### Finding the biaxial strain in the (0001) plane that gives NiPd (P-3m1) the wanted Fermi velocity

We looked for the biaxial strain in the (0001) plane at which the Fermi velocity of NiPd (P-3m1) comes to 2.41 ×10⁵ m/s, give or take 0.02 ×10⁵ m/s. All runs were done with PBEsol in Quantum ESPRESSO. We only have calculations at -3, -2, -1 and 0 %, so those are the settings to choose from.

At 0 %, the first result is 2.08 ×10⁵ m/s. At the end of the range, the first run gave a value that is too low. That leaves settings on one side only. Next is -2 %, which gives 2.29 ×10⁵ m/s. From the last two runs, a linear estimate gives roughly -3.1 %. The next run is at -3 %, the nearest available, and gives 2.40 ×10⁵ m/s. That result is within the tolerance, which ends the search.